Which of 14 crystals that contain tellurium reaches a mean nearest-neighbour distance of 2.1007 Å, within 0.0200 Å? Each candidate is calculated in turn with PBEsol in VASP 6.6.1.

Already known for each candidate is the mean atomic mass, listed as follows.

| candidate | structure | mean atomic mass (u) |
|---|---|---|
| Hf4Te3SeS4 | R3m | 108.7 |
| KNa3Te2O6 | P-3 | 38.3 |
| SnPb4TeS4 | Cm | 120.3 |
| GaInHgTe4 | I-4 | 127.9 |
| Cd2TeSe | Pmn2_1 | 107.8 |
| PbTe | rock salt | 167.4 |
| FeAuTe2 | Cm | 127.0 |
| ZnAgAuGeTe4 | P2 | 119.2 |
| MgZnCd2Te3S | P1 | 91.2 |
| ZrTeO | I-4m2 | 78.3 |
| Zn2Hg3Te4Se | Imm2 | 132.2 |
| LiSbTe2 | C2 | 96.0 |
| Ag2HgSiTe3S | Cm | 107.4 |
| SnPb3TeSe2S | Fmmm | 132.2 |

Among crystals that contain tellurium, a higher mean atomic mass has mostly come with a larger mean nearest-neighbour distance in earlier results, which guides the selection.

First, Zn2Hg3Te4Se is calculated, giving 2.6433 Å.

Too high. Moving to a lower mean atomic mass, the next candidate is ZrTeO (78.3 u), which gives 2.3687 Å.

Since the result is too high, KNa3Te2O6 is taken next, with its lower mean atomic mass of 38.3 u. It gives 2.0997 Å.

The crystal sought is thus found, its value meeting the target of 2.1007 Å within the tolerance.